The aim is to identify, among 9 indium-doped crystals, a crystal with a change in volume per atom of 3.5 % within 0.1 %, calculating the change in volume per atom of one candidate after another with PBEsol in the unnamed plane-wave code. The following table gives, for each candidate, the distance to the site's neighbours obtained in earlier calculations.

```
candidate   crystal structure                                                                defect  mean distance to neighbours (Å)
PtN2                     Pa-3                                            In-doped, cell of 48 atoms                            2.180
GeSn4Te5                   I4                                            In-doped, cell of 40 atoms                            3.148
MgAg2SnTe4              I-42m                                            In-doped, cell of 40 atoms                            2.838
ZrTiPb2O6                Pmm2                                            In-doped, cell of 40 atoms                            2.639
CdS                       R3m  In-doped, −0.75% biaxial strain in the (111) plane, cell of 32 atoms                            2.510
ZnCu2GeS4              Pmn2_1                                            In-doped, cell of 32 atoms                            2.446
Sn                     I4/mmm                                            In-doped, cell of 32 atoms                            3.486
SrTiO3                   Amm2                                            In-doped, cell of 30 atoms                            2.099
TaAl3                  I4/mmm                                            In-doped, cell of 36 atoms                            2.865
```

Earlier results for indium-doped crystals show that those with a larger distance to the site's neighbours mostly have a smaller change in volume per atom, and this guides the choice of candidates.

1. The crystal In-doped CdS comes first, and its change in volume per atom turns out to be 0.8 %.
2. That is too low, so a crystal with a smaller distance to the site's neighbours is chosen next: In-doped PtN2, whose distance to the site's neighbours is 2.180 Å. It gives 1.5 %.
3. As the result is too low, the search moves to a smaller distance to the site's neighbours and takes In-doped SrTiO3 (2.099 Å), which comes out at 3.5 %.

The value is close enough to the target of 3.5 %, so the search ends with this crystal.